The biaxial strain in the (0001) plane at which LaHg2 (P6/mmm) reaches a target density of states near the Fermi level

I looked for the biaxial strain in the (0001) plane at which the density of states near the Fermi level of LaHg2 (P6/mmm) reaches 0.801 states/eV per atom, within 0.006 states/eV per atom, by calculating it with PBE in the unnamed plane-wave code. Only -3, -2, -1 and 0 % can be used as settings.

Starting at 0 %, I obtain 0.765 states/eV per atom. The value from the first run, taken at an end of the range, was too low. The settings left to try all lie on the same side of it. Of these, -2 % is next, with a result of 0.841 states/eV per atom. A linear estimate from the last two points gives about -0.9 %, so I chose the nearest available setting, -1 %. This yields 0.801 states/eV per atom. This is within the tolerance of the target, so I stopped the search here.